At which share of Mg replaced by Sb does the lattice parameter b of Mg2PN3 (Cmc2_1) come to 5.92 Å, within 0.01 Å? We answer this with PBEsol calculations in the unnamed code. Calculations are available only at 0, 6.25, 12.5 and 25 %.

The calculation at 12.5 %, the starting point, gives 5.75 Å. With the value too low and only one point available, the direction is unclear. A second run at 0 % gives 5.67 Å.

The direction of the last step was wrong. The run at 25 %, on the opposite side, yields 5.92 Å. With this, the search for 5.92 Å is complete after three runs.